# Finding the strain along [100] under uniaxial stress that gives Ga4SbP3 (Amm2) a target volume per atom

To find the strain along [100] under uniaxial stress at which Ga4SbP3 (Amm2) has a volume per atom of 23.41 Å³ (within 0.01 Å³), I ran a series of LAK calculations in VASP. No settings other than 0, +0.5, +1 and +1.5 % can be used for the runs.

At 0 %, the calculation gives 23.26 Å³. Because stretching a crystal usually gives it more volume, and the current value is too low, the appropriate next step is +1 %. The run there gives 23.36 Å³.

Linearly, the target would be reached at about +1.50 %. The nearest setting available is +1.5 %, and it yields 23.42 Å³. With the result inside the tolerance, the search stops at this point.